# Strain normal to the plane of ZrNiSi2 (Pmn2_1) as a function of biaxial strain in the (001) plane

For ZrNiSi2 (Pmn2_1), we look for the biaxial strain in the (001) plane at which the strain normal to the plane equals -0.4 % within a tolerance of 0.1 %. The answer is found by running PBEsol calculations in VASP at several settings. The settings available for runs are -1, -0.5, +0.5 and +1 %, and each run uses exactly one of them.

Starting at -0.5 %, the value obtained is 0.4 %. The result up to here was too high. Given that a crystal that is stretched in a plane usually gets thinner across it, the appropriate next setting was +1 %, and it gave -0.8 %. A straight line through the last two runs reaches the target at about +0.50 %. The nearest available setting is +0.5 %, and the run there gives -0.4 %. As this lies within the tolerance of the target, the search ended at this point.